It is to be determined at which share of Mo replaced by W the formation energy of TaMoN2 (P-6) reaches -0.8568 eV/atom, within 0.0070 eV/atom. This is answered by calculations with PBEsol in Quantum ESPRESSO. Runs are restricted to the settings 0, 33.3, 66.7 and 100 %.

The search is started at 0 %, where -0.9305 eV/atom is found. The first run was made at the extreme setting of the range, and the value obtained there was too low. Only settings on one side remain, so 33.3 % is run next. It gives -0.8992 eV/atom. A straight line through the last two runs reaches the target at about 78 %. The nearest available setting, 66.7 %, is used next and gives -0.8690 eV/atom. Moving on in the same direction, a run at 100 % is made, giving -0.8356 eV/atom. The target of -0.8568 eV/atom is bracketed by the results for 66.7 % and 100 %, two adjacent settings, and no further setting can be tried. Since neither result is within the tolerance, the search is ended without a match. The closest result, -0.8690 eV/atom, belongs to 66.7 %. Interpolating linearly gives about 79 % for the target.